Finding the biaxial strain in its plane that gives HfPtS4 (single layer) a set ionisation energy

We want the biaxial strain in its plane at which the ionisation energy of HfPtS4 (single layer) reaches 6.477 eV, within 0.007 eV. HSE03 calculations in VASP answer this. PBEsol provides the relaxed structures. The calculations here start from them. We can run the calculation only at 0, +0.5, +1 and +1.5 %.

The search starts at +0.5 %, with a result of 6.425 eV.

We fall short of the target. A second run at +1 % shows the direction. It gives 6.473 eV. This is close enough. We end the search here.